### Finding the biaxial strain in the (0001) plane that gives MoTe2 (P6_3/mmc) a chosen density

Here we look for the biaxial strain in the (0001) plane at which the density of MoTe2 (P6_3/mmc) equals 7.65 g/cm³, within 0.02 g/cm³, based on rev-vdW-DF2 calculations in VASP. Runs are available only at the following settings: -2, -1, 0, +1 and +2 %.

The first calculation is done at −2 % and comes out at 7.90 g/cm³.

So far the result is too high. It is known that stretching a crystal usually lowers its density, which points the search toward 0 %. That run gives 7.66 g/cm³.

The result lies within the tolerance, and the search is finished.